Locating the biaxial strain in the (0001) plane that yields a desired volume per atom for Al2AsP (R3m)

The aim is a volume per atom of 22.38 Å³ (tolerance 0.08 Å³) for Al2AsP (R3m), to be reached by varying the biaxial strain in the (0001) plane. Calculations use PBEsol in ABINIT. Only the settings -2.4, -1.2, 0, +1.2 and +2.4 % are admissible for the calculations.

We start at 0 % and obtain 21.66 Å³. +1.2 % is chosen next because the value is too low and stretching a crystal usually gives it more volume. This run gives 22.04 Å³. The last two results, joined by a straight line, meet the target at roughly +2.3 %. At +2.4 %, the nearest setting, the calculation yields 22.43 Å³. This lies within the tolerance, and the search ends after three runs.